### Finding the biaxial strain in the (110) plane that gives Ba2SrCaTi4O12 (I4/mmm) a wanted in-plane stress

We look for the biaxial strain in the (110) plane that brings the in-plane stress of Ba2SrCaTi4O12 (I4/mmm) to −3.5 GPa, allowing a deviation of 0.7 GPa. The runs are r2SCAN+rVV10 calculations carried out in the unnamed plane-wave code. Here the available settings are -2, -1, +1 and +2 %, and results exist for no others.

At +2 %, the first run gives a value of 6.6 GPa. We know that more stretching needs more tensile stress. With the value so far too high, this tells us to continue with −1 %, and that run yields −3.9 GPa. Since this lies within the tolerance of the target value, we stop here, having made two runs in total.